Which of the molybdenum vacancies meets the defect formation energy requirement

The goal is a defect formation energy of 4.78 eV, within 0.10 eV, and the candidates are 10 molybdenum vacancies. Calculations with PET-OMat-S+D3(BJ) in UPET are done for one candidate at a time. For each candidate, the outward shift of the neighbours has been calculated before. These values are collected in the table below.

| candidate | crystal structure | defect | mean outward shift of neighbours (Å) |
|---|---|---|---|
| Mo4TeSe4S3 | Pm | Mo vacancy (next to 3 S, 2 Se and 1 Te), cell of 23 atoms | −0.034 |
| Mo4Te3S5 | P3m1 | Mo vacancy (site 1 of 4), cell of 35 atoms | −0.054 |
| WMo3Se2S6 | P-6m2 | Mo vacancy (site 2 of 2), cell of 35 atoms | 0.008 |
| WMo3Se6S2 | Cm | Mo vacancy (site 3 of 3), cell of 23 atoms | −0.049 |
| MoTeS | P-3m1 | Mo vacancy (next to 6 S), cell of 35 atoms | 0.079 |
| Mo2TeSe3 | P-3m1 | Mo vacancy (next to 6 Se), cell of 35 atoms | −0.035 |
| Mo2TeSeS2 | P3m1 | Mo vacancy (next to 6 S), cell of 23 atoms | 0.010 |
| Mo4Se7S | P3m1 | Mo vacancy (site 1 of 4), cell of 35 atoms | −0.018 |
| Li2Mo6P3Cl3 | Pm | Mo vacancy (site 2 of 6), cell of 27 atoms | −0.090 |
| Mo2Se3S | Imm2 | Mo vacancy (next to 4 S and 2 Se), cell of 23 atoms | −0.023 |

Earlier results for molybdenum vacancies show that those with a larger outward shift of the neighbours mostly have a higher defect formation energy. This guides the choice of candidates.

First, the Mo vacancy in Mo4TeSe4S3 is calculated, giving 4.90 eV. This is too high, so the next candidate has a smaller outward shift of the neighbours: the Mo vacancy in Mo2TeSe3, whose outward shift of the neighbours is −0.035 Å. It gives 4.78 eV. With 4.78 eV, the Mo vacancy in Mo2TeSe3 meets the target of 4.78 eV. This took two runs.